The aim here is to find the share of Zn replaced by Mg at which the energy of mixing of Zn4SeS3 (Pmm2) reaches 0.2 meV/atom, within 0.8 meV/atom. Calculations with PBEsol in GPAW 26.7.0 provide the answer. Because runs can only be performed at 0, 25, 50 and 75 %, the question comes down to choosing among these settings.

A first calculation at 25 % yields 10.2 meV/atom. That is too high, but a single run does not reveal which way to go, so a second run follows at 0 %. It gives 0.0 meV/atom. With that, the target of 0.2 meV/atom is met within the tolerance, and two runs turned out to be enough. An interpolation between the runs puts the point of exactly 0.2 meV/atom at roughly 0.5 %.